Goal: a volume per atom of 42.4 Å³ for BaS (rock salt), within 0.5 Å³, by tuning the share of S replaced by Te. Calculations: r2SCAN+D3(BJ) in VASP 6.6.1. I can only run the calculations at 0, 25, 50, 75 and 100 %.

Starting at 0 %, I get 32.6 Å³. My starting point was already at the end of the range, and the result there was too low. That leaves only one direction to go, so the next run was 50 %, which gave 38.3 Å³. Drawing a straight line through the last two points puts the target near 86 %. At 75 %, the nearest available, the result is 40.9 Å³. By a straight line through the last two results, the target lies at about 89 %. I ran the nearest setting, 100 %, and got 43.3 Å³. The search ends here. 42.4 Å³ lies between what 75 % and 100 % give, and there is nothing available between them. Both results are outside tolerance. Closest: 100 %, 43.3 Å³. Linear estimate for the target: about 91 %.

The table below collects the runs from this entry in the order I ran them.

| share replaced (%) | volume per atom (Å³) |
|---|---|
| 0 | 32.6 |
| 50 | 38.3 |
| 75 | 40.9 |
| 100 | 43.3 |